The aim is to identify which of 11 crystals of space group Immm has a Grüneisen parameter of 1.5, within 0.1. The Grüneisen parameter is calculated for one candidate at a time, using PBEsol in VASP. The following table gives the bulk modulus of each candidate, taken from previous calculations.

| candidate | bulk modulus (GPa) |
|---|---|
| Li9Bi2Sb | 31.17 |
| NbPd2 | 222.89 |
| NaO | 48.66 |
| FeW2B2 | 363.62 |
| TaPd2 | 233.65 |
| Al8Ru3Os | 185.31 |
| SiGe3O8 | 244.73 |
| SiSn3O8 | 204.70 |
| Pt2Mo | 307.96 |
| Sn3PbO8 | 174.77 |
| NiW2B2 | 348.51 |

For crystals of space group Immm, previous results indicate that the Grüneisen parameter is mostly larger where the bulk modulus is higher. The next candidate is chosen on this basis. The search begins with TaPd2. Its Grüneisen parameter is calculated to be 2.3. Being above the target, this result points to a crystal with a lower bulk modulus. NaO, whose bulk modulus is 48.66 GPa, gives 1.5. This is the crystal that was sought, and the search concludes here.